This part of the report searches 9 crystals of space group P3m1 for one with an effective electron mass of 0.08 mₑ, within 0.01 mₑ, and the effective electron mass of each candidate is calculated in turn with LDA in CP2K 2026.2. These calculations start from crystal structures which had been relaxed with r2SCAN+D3(BJ) beforehand. The following table summarises the band gap of each candidate as known from earlier calculations.

| candidate | band gap (eV) |
|---|---|
| ZrSnSe2S2 | 0.4 |
| Al4Se3S | 1.1 |
| Ga3InSe4 | 0.4 |
| GaIn3Se2S2 | 0.5 |
| GaIn3Te2S2 | 0.3 |
| Al2Ga6TeSe7 | 0.5 |
| Ga4Se3S | 0.8 |
| Ga5In3Se6S2 | 0.5 |
| Ga3InS4 | 1.1 |

Previous results for crystals of space group P3m1 reveal a tendency for a larger band gap to accompany a larger effective electron mass, and the candidates were chosen with this in mind.

1. Starting with Al2Ga6TeSe7, the effective electron mass comes out as 0.12 mₑ.
2. Because the last result is too high, Ga3InSe4 was taken next, as its band gap of 0.4 eV is smaller, and the calculation gives 0.08 mₑ.

This meets the target of 0.08 mₑ within the tolerance, so the search ends with this crystal after two runs.